**Tuning the lattice parameter a of YAlO3 (cubic perovskite) by pressure**

Question: at which pressure does the lattice parameter a of YAlO3 (cubic perovskite) reach 3.6730 Å, within 0.0020 Å? Calculations with r2SCAN in GPAW are used to answer it. Runs are available only at 0, 2.5, 5 and 7.5 GPa.

First, at 5 GPa: 3.6608 Å. So far the value is too low, and pressure usually shortens the lattice parameters. On that basis 2.5 GPa is next. Outcome: 3.6737 Å. That is within tolerance of the target, so the search stops here. Between the runs, interpolation puts exactly 3.6730 Å at about 2.64 GPa.